Calculations with LDA, run in SIESTA, were used to find the strain along [11-20] under uniaxial stress that brings the volume per atom of BN (P6_3/mmc) to 8.49 Å³, allowing a deviation of 0.01 Å³. Calculations for this entry are available only at -0.8, 0, +0.8 and +1.6 %.

The search begins at 0 %, where the result is 8.54 Å³. So far the result is too high. It is known that stretching a crystal usually gives it more volume, so -0.8 % is the natural next step, and it gives 8.49 Å³. The value is close enough to the target of 8.49 Å³, which ends the search after two runs.